## Finding the share of Na replaced by Li that gives NaH2N (Fddd) a wanted lattice parameter a

We want to find the share of Na replaced by Li at which the lattice parameter a of NaH2N (Fddd) reaches 7.9874 Å, within 0.0400 Å. To answer this, we run calculations with PET-OMAD-S in UPET. Only the settings 0, 25, 50 and 100 % are open to us for calculations.

At 25 %, our first run yields 7.8376 Å. This is too low, and one run does not show which way to move, so we make a second run at 100 %. It gives 7.0875 Å. The last two runs suggest, by a straight line, that the target lies at about 10 %. We therefore run at 0 %, the closest available choice, and get 7.9764 Å. This lies within the tolerance of the target, so the search ends after three runs.

The following table summarises each run of this search in the order it takes place.

\begin{tabular}{lr}
\hline
share replaced (\%) & a (Å) \\
\hline
25 & 7.8376 \\
100 & 7.0875 \\
0 & 7.9764 \\
\hline
\end{tabular}